## Search for a target minimum direct gap among crystals that contain tin

The question is which of 11 crystals that contain tin has a minimum direct gap of 2.46 eV, within 0.07 eV. The minimum direct gap is calculated with PW91 in VASP, one candidate at a time. The crystal structures used in these calculations had previously been relaxed with PBE. The candidates are listed below together with their known mean atomic masses.

```json
[
  {"candidate": "WSnO5 (I4mm)", "mean atomic mass (u)": 54.6},
  {"candidate": "SrCaSn2O6 (P4/mmm)", "mean atomic mass (u)": 46.1},
  {"candidate": "SnC (P6_3mc)", "mean atomic mass (u)": 65.4},
  {"candidate": "Ca2TiSnO6 (P4/mmm)", "mean atomic mass (u)": 34.3},
  {"candidate": "Si5Sn3 (C2/c)", "mean atomic mass (u)": 62.1},
  {"candidate": "CaSnO2 (R3m)", "mean atomic mass (u)": 47.7},
  {"candidate": "K2SnBr6 (P2_1/c)", "mean atomic mass (u)": 75.1},
  {"candidate": "ScSnSe2I (I-4m2)", "mean atomic mass (u)": 89.7},
  {"candidate": "K2SnBr6 (Fm-3m)", "mean atomic mass (u)": 75.1},
  {"candidate": "ZrSn3S8 (R-3m)", "mean atomic mass (u)": 58.7},
  {"candidate": "SnS2 (Fd-3m)", "mean atomic mass (u)": 60.9}
]
```

In earlier results for crystals that contain tin, the minimum direct gap mostly falls as the mean atomic mass rises, and this relation guided which candidate came next.

1. The search begins with ZrSn3S8, which gives 0.74 eV.
2. This is too low, so a crystal with a lower mean atomic mass is taken next: Ca2TiSnO6, with a mean atomic mass of 34.3 u. It gives 2.43 eV.

Its result meets the target of 2.46 eV within the tolerance, which identifies it as the crystal sought.